**Transverse speed of sound among crystals of the WC type**

Goal: a transverse speed of sound of 3.3 km/s, within 0.1 km/s. Candidates: 11 crystals of the WC type. Method: PET-OMAD-S in UPET, one candidate per run. The table below gives the known mean atomic mass of each candidate.

```
candidate  mean atomic mass (u)
IrRu                      146.6
TaC                        96.5
NbP                        61.9
MoP                        63.5
ZrS                        61.6
ZrTe                      109.4
ZrSe                       85.1
CuPt                      129.3
TaN                        97.5
NbC                        52.5
YNb                        90.9
```

Earlier results for crystals of the WC type help here. In these, the transverse speed of sound is mostly lower when the mean atomic mass is higher. The first candidate is YNb. Its transverse speed of sound comes out as 1.4 km/s. Below the target. The next candidate, NbC, has a lower mean atomic mass of 52.5 u. It gives 3.8 km/s. Draw a straight line through the last two results. It meets the target at a mean atomic mass of about 60.5 u. So we try ZrS, whose mean atomic mass is 61.6 u. It gives 4.0 km/s. ZrS went the wrong way, against the rule of thumb. The mean atomic mass alone does not decide the result. We continue. Since the value is too high, we pick ZrSe, whose mean atomic mass is higher at 85.1 u. The calculation gives 3.3 km/s. The result meets 3.3 km/s. This is the crystal we sought, found after four runs.